# The density of Cs2SnPbBr6 (P4/mmm) as the share of Br replaced by I is varied

The task is to find the share of Br replaced by I at which Cs2SnPbBr6 (P4/mmm) has a density of 4.756 g/cm³, to within 0.010 g/cm³, using calculations with PBEsol in GPAW. You are limited to the settings 0, 16.7, 66.7, 83.3 and 100 %, and no runs can be made at values in between.

As a starting point we take 0 %, and the result is 4.532 g/cm³.

Run one took an extreme setting and fell short. Settings on one side are all that is left. Trying 16.7 % gives 4.556 g/cm³.

The last step went in the right direction but not far enough, so we go on to 66.7 %, which gives 4.666 g/cm³.

The direction was right, the distance too small. Going on to 83.3 %, we get 4.699 g/cm³.

That moved us towards the target without reaching it, so the next run is further on, at 100 %. It gives 4.751 g/cm³.

This result is within the tolerance, which completes the search.